Among 10 sheets that contain selenium, I am looking for one with an electron affinity of 4.9 eV, within 0.1 eV. I calculate the electron affinity one candidate at a time with LDA in Quantum ESPRESSO. Here are the known values of the band gap for the candidates, taken from earlier calculations.

<table>
<tr><th>candidate</th><th>form</th><th>band gap (eV)</th></tr>
<tr><td>WSe2</td><td>2 layers</td><td>1.3</td></tr>
<tr><td>PtSe2</td><td>parallel, Se over Se</td><td>0.8</td></tr>
<tr><td>Zr2Se3S</td><td>single layer</td><td>0.3</td></tr>
<tr><td>Ge2TeSe</td><td>single layer</td><td>0.3</td></tr>
<tr><td>Zr2PtSnSe8</td><td>single layer</td><td>0.3</td></tr>
<tr><td>PtSnSe4</td><td>single layer</td><td>0.7</td></tr>
<tr><td>Bi2Se3</td><td>single layer</td><td>0.8</td></tr>
<tr><td>Hf4Se5S3</td><td>single layer</td><td>0.5</td></tr>
<tr><td>MoSe2</td><td>2 layers</td><td>1.1</td></tr>
<tr><td>InSe</td><td>3 layers</td><td>0.7</td></tr>
</table>

I used a trend from earlier results for sheets that contain selenium. Those with a larger band gap mostly have a smaller electron affinity.

The first candidate is Zr2Se3S, with an electron affinity of 5.5 eV. The value is above the target. I therefore chose PtSnSe4, with its larger band gap of 0.7 eV, and got 4.8 eV. I therefore ended the search here, since this is the crystal I set out to find.